I looked for a crystal among 8 crystals of space group R-3c that contain oxygen whose degree of spin polarisation near the Fermi level is 80 %, allowing 2 % either way, using PBE in SIESTA on one candidate at a time. The geometries come from an earlier relaxation with PBEsol. Below are the candidates with their known mean atomic mass.

| candidate | mean atomic mass (u) |
|---|---|
| FeBO3 | 22.9 |
| MnBO3 | 22.7 |
| TiBO3 | 21.3 |
| Fe2O3 | 31.9 |
| ScTiO3 | 28.2 |
| VBO3 | 21.9 |
| YFeO3 | 38.5 |
| LaFeO3 | 48.6 |

I rely on a trend seen in earlier results for crystals of space group R-3c that contain oxygen: those with a higher mean atomic mass mostly have a lower degree of spin polarisation near the Fermi level.

For MnBO3, the first candidate, I get 100 %.

The result is too high. Next is ScTiO3, whose mean atomic mass is higher at 28.2 u, and it gives 81 %.

The result is close enough to 80 %, which makes this the crystal I was after.